For KNbS3 (R3m), the mean nearest-neighbour distance is to be brought to 2.451 Å, within 0.003 Å, by varying the share of K replaced by Na. Calculations with PET-OMat-S+D3(BJ) in UPET 0.3.1 supply the values. Only the settings 0, 33.3, 66.7 and 100 % can be computed.

The first run, at 33.3 %, gives 2.489 Å. The value is above the target, but the direction of change is not yet known. At 0 %, a second run gives 2.505 Å. The change was in the wrong direction. A run at 66.7 %, on the other side, gives 2.470 Å. The value moved toward the target without reaching it, so the search continues to 100 %. There the result is 2.449 Å. The target is reached at 100 %, which gives 2.449 Å.

For reference, the runs are tabulated below in the sequence in which they were carried out.

| share replaced (%) | mean nearest-neighbour distance (Å) |
|---|---|
| 33.3 | 2.489 |
| 0 | 2.505 |
| 66.7 | 2.470 |
| 100 | 2.449 |